We ask at which biaxial strain in the (0001) plane the volume per atom of MgI2 (R-3m) reaches 34.3 Å³, within 0.1 Å³, and answer with PBE+D3(BJ) calculations in VASP. Runs are available at -1.5, 0, +1.5 and +3 % and at no other setting.

We start at 0 % and obtain 33.6 Å³.

With the value too low, the study turns to the side that the physics favours, because stretching a crystal usually gives it more volume. It runs +3 % and obtains 35.0 Å³.

A straight line through the last two runs reaches the target at about +1.5 %. The nearest available setting, +1.5 %, gives 34.3 Å³.

With this the search reaches 34.3 Å³ within the tolerance and stops.